Screening crystals that contain yttrium for a crystal with a given density

Which of 9 crystals that contain yttrium has a density of 5.29 g/cm³, within 0.10 g/cm³? We answer this by calculating candidates one by one with MACE-MPA-0 in MACE 0.3.16.

The candidates and their known mean atomic mass are these:

| candidate | mean atomic mass (u) |
|---|---|
| La5Y3H8O8 (P-4m2) | 45.72 |
| LaY3O6 (Pm) | 50.16 |
| LaY3Cl12 (P-6) | 51.94 |
| La3Lu4YO12 (Pm) | 69.88 |
| Y3AlN4 (P-43m) | 43.72 |
| La2YScO6 (Pm) | 50.77 |
| Y3AlN4 (Cm) | 43.72 |
| YAl2N3 (Cmc2_1) | 30.82 |
| YCo4B (P6/mmm) | 55.91 |

Since earlier results for crystals that contain yttrium show that a higher mean atomic mass mostly goes with a higher density, this trend serves as a guide in the search.

Starting with Y3AlN4 (Cm), we obtain 4.53 g/cm³. Since the result is too low, we move to LaY3O6, whose mean atomic mass of 50.16 u is higher. Its result is 5.70 g/cm³. A straight line through the last two results puts the target at a mean atomic mass of about 47.90 u. Of the remaining candidates, La5Y3H8O8 comes nearest with 45.72 u, and it gives 5.27 g/cm³. It matches the target of 5.29 g/cm³, and the search stops with this crystal.